## Search over shear strain between [1-100] and [11-20] for a prescribed mean nearest-neighbour distance in MoS2 (P6_3/mmc)

Target: a mean nearest-neighbour distance of 2.4074 Å (tolerance 0.0009 Å) for MoS2 (P6_3/mmc), adjusted through the shear strain between [1-100] and [11-20]. Method: rev-vdW-DF2, VASP. Within this data set, the setting takes the values 0, +1.2, +2.4 and +3.6 % only.

The initial calculation at 0 % yields 2.4093 Å. A value that is too high at the very end of the range leaves only the settings on one side to be tried, and the search accordingly moved to +2.4 %, where the result was 2.4000 Å.

The target is bracketed by the runs at 0 % and +2.4 %. A run at +1.2 %, between them, yields 2.4046 Å. The target of 2.4074 Å lies between the results for the neighbouring settings 0 % and +1.2 %, but neither is within the tolerance. The closest is 0 %, with 2.4093 Å. Linear interpolation between the two results reaches the target at about +0.5 %.